Calculations with PET-OMat-S, run in UPET, can tell us at which biaxial strain in the (001) plane the strain normal to the plane of Ta2Nb2Si3Ge (Pm) comes to -0.90 %, within a tolerance of 0.20 %. Only the following settings can be computed: -1.5, -0.75, +0.75 and +1.5 %.

At +1.5 %, the starting point, the result is -1.81 %. The value so far is too low. Since a crystal that is stretched in a plane usually gets thinner across it, the next setting to try is +0.75 %, on the side this points to. It gives -0.88 %. This result is within the tolerance, which brings the search to an end. The runs also allow an interpolated estimate: exactly -0.90 % at about +0.766 %.